# Solution: choosing the share of Ni replaced by Co that gives Mg2Ni (P6_222) its wanted maximum zone-centre vibration frequency

The task is to find the share of Ni replaced by Co at which Mg2Ni (P6_222) has a maximum zone-centre vibration frequency of 279 cm⁻¹, within 1 cm⁻¹. The runs use MACE-MPA-0 in MACE 0.3.16. At settings other than 33.3, 50, 83.3 and 100 %, no runs are possible.

To begin, 100 % is tried, giving 282 cm⁻¹. Result of the first run: too high, at an extreme setting. That leaves the settings on one side only. Next: 83.3 %, which gives 279 cm⁻¹. Here the result meets the target of 279 cm⁻¹ within the tolerance, and the search is finished.